Searching among crystals of space group I-42m for a given formation energy

The question is which of 9 crystals of space group I-42m reaches a formation energy of -3.32 eV/atom, within 0.03 eV/atom. We answer it by calculating one candidate after the other with AM05 in SIESTA.

For every candidate the mean atomic mass is known beforehand, and we list it below.

```
candidate   mean atomic mass (u)
CdCu2SnSe4                  84.3
NaAlCd2Te4                  98.1
Rb2GaInSe4                  83.9
Cu2GeO4                     37.7
AlCd2CuTe4                 103.2
InCd2AgSe4                  95.4
KLaZr2O6                    45.6
AlCd2AgTe4                 108.8
AlCd2AuTe4                 119.9
```

A useful guide comes from earlier results for crystals of space group I-42m. Those with a higher mean atomic mass mostly have a higher formation energy, so we pick candidates with this in mind.

Our first candidate, AlCd2AgTe4, has a formation energy of -0.27 eV/atom.

The result is above the target. We therefore try KLaZr2O6, with a lower mean atomic mass of 45.6 u, and obtain -3.33 eV/atom.

The search is finished, since this crystal comes close enough to -3.32 eV/atom. It took two runs.